This search goes through 12 crystals of space group P3m1 that contain phosphorus, one at a time, until one shows a formation energy of -0.601 eV/atom within 0.040 eV/atom. Method: PBEsol in VASP.

Each candidate is listed with its mean atomic mass, which is already known.

| candidate | mean atomic mass (u) |
|---|---|
| NaLi5P2 | 15 |
| Ga4Sb2AsP | 79 |
| In4Sb3P | 107 |
| MgHg2AsP | 106 |
| AlGa3P4 | 45 |
| B8P7N | 20 |
| Ca2PCl | 37 |
| ZnSiAsP | 50 |
| CaZn2AsP | 55 |
| Al5BP2N4 | 22 |
| InAu2As2P | 115 |
| Ca2Mg4Bi3P | 84 |

The choice follows earlier results for crystals of space group P3m1 that contain phosphorus: those with a higher mean atomic mass mostly have a higher formation energy as well.

1. First candidate: B8P7N, with a formation energy of -0.377 eV/atom.
2. That is too high, so the next candidate should have a lower mean atomic mass: NaLi5P2, with 15 u, which gives -0.619 eV/atom.

The search ends here, with this crystal as the answer.